Question: which of 13 crystals that contain antimony has a minimum direct gap of 0.54 eV, within 0.02 eV? Method: LDA in FLEUR, one candidate per run. The crystal structures had been relaxed with rev-vdW-DF2 before these calculations. The table below gives the known mean atomic mass of every candidate.

| candidate | mean atomic mass (u) |
|---|---|
| GeBi3SbSe7 (P3m1) | 114.51 |
| AlGe2SbSe5 (P3m1) | 76.54 |
| GeBi3SbS7 (P3m1) | 87.15 |
| LaGe2SbTe5 (P3m1) | 115.99 |
| GeBi3SbTe7 (P3m1) | 142.88 |
| LiSbO2 (P4mm) | 40.17 |
| GeBi2Sb2Te7 (P-3m1) | 135.61 |
| ScGe2SbS5 (P3m1) | 52.48 |
| YGe2SbTe5 (P3m1) | 110.44 |
| B2SbN3 (P6_3/mcm) | 30.90 |
| GeBi2Sb2Te7 (P3m1) | 135.61 |
| Ge2BiSbTe5 (P3m1) | 123.78 |
| GeBi2Sb2S7 (P-3m1) | 79.88 |

The choice is guided by earlier results for crystals that contain antimony. In these, a higher mean atomic mass mostly comes with a smaller minimum direct gap.

The search starts with ScGe2SbS5. The result is 0.79 eV. Too high. AlGe2SbSe5 is chosen next for its higher mean atomic mass of 76.54 u. The result is 0.55 eV. The search ends with this crystal, after two runs. Its result is within the tolerance.